I looked for one of 13 crystals that contain silicon with a maximum zone-centre phonon frequency without LO shift of 396.5 cm⁻¹ within 20.0 cm⁻¹, calculating the candidates one by one with WC in GPAW. For each candidate, the volume per atom is known from earlier work, and I've listed it below.

| candidate | structure | volume per atom (Å³) |
|---|---|---|
| SiSn | zinc blende | 26.93 |
| BaSi2 | P4_332 | 24.91 |
| TiSiO4 | Cmmm | 9.17 |
| SiGe | zinc blende | 21.44 |
| Si3C5 | P-43m | 9.15 |
| SiGe | wurtzite | 21.41 |
| SiPb2O4 | I4/mmm | 12.74 |
| SiC | wurtzite | 10.40 |
| TiSiO4 | F-43m | 20.75 |
| ZrSiC2 | R3m | 13.15 |
| ZrSiS | P4/nmm | 16.62 |
| CrSi2 | fluorite | 14.72 |
| Si3Ge | P2_1/m | 20.71 |

Among crystals that contain silicon, a larger volume per atom usually goes with a lower maximum zone-centre phonon frequency without LO shift, at least in earlier results. That steered which candidates I picked. First up was SiPb2O4, at 649.9 cm⁻¹. Since the result is above the target, I picked Si3Ge, whose volume per atom is larger, at 20.71 Å³. It came out at 495.2 cm⁻¹. Fitting a straight line to the last two results gives a volume per atom of 25.79 Å³ or so for the target. Among the rest, BaSi2 is closest at 24.91 Å³, and its value came to 362.7 cm⁻¹. Too low, so I moved to a crystal with a smaller volume per atom, namely SiGe (zinc blende) (21.44 Å³), which gave 409.1 cm⁻¹. This crystal fits the target, so no further candidates needed checking.